**Screening crystals that contain cobalt for a specified formation energy**

Aim: to find which of 13 crystals that contain cobalt has a formation energy of -0.477 eV/atom, within 0.100 eV/atom. The formation energy is calculated with r2SCAN in VASP 6.6.1, one candidate at a time.

Values of mean nearest-neighbour distance from earlier calculations are given for all candidates in the table below.

| candidate | structure | mean nearest-neighbour distance (Å) |
|---|---|---|
| Mn3GaCo4 | I4/mmm | 2.4511 |
| NbCo2 | cubic Laves | 2.4940 |
| CoTe | NiAs type | 2.5972 |
| CoGe | P2_13 | 2.3524 |
| MgCo6Sn6 | P6/mmm | 2.6229 |
| TaCo2Ir | P4/mmm | 2.6258 |
| In2Co3Bi2 | C2/m | 2.5433 |
| TaCo3Ru3W | P4mm | 2.5873 |
| CoPtSi4 | P4/mmm | 2.3427 |
| Ti2TaCo3 | Cm | 2.4555 |
| Al2CoO4 | spinel | 1.9184 |
| KCoF3 | P4/mmm | 2.1804 |
| MnCoPdPt | Pmmm | 2.6578 |

The choice is guided by earlier results for crystals that contain cobalt: in most of them, a larger mean nearest-neighbour distance is accompanied by a higher formation energy.

The calculation of Al2CoO4, as first candidate, yields -2.783 eV/atom. This is too low, so a crystal with a larger mean nearest-neighbour distance is taken next: Mn3GaCo4, with 2.4511 Å. It gives -0.182 eV/atom. Estimate (straight line through the last two results): mean nearest-neighbour distance about 2.3907 Å. Nearest remaining: CoGe (2.3524 Å). Result: -0.062 eV/atom. CoGe does not follow the working rule: its result lies further from the target. The mean nearest-neighbour distance cannot be the whole story, so the search proceeds. Since the value lies above the target, CoPtSi4 is chosen for its smaller mean nearest-neighbour distance of 2.3427 Å. Its result is -0.445 eV/atom. The search stops at CoPtSi4, whose result of -0.445 eV/atom meets the target. Total: four runs.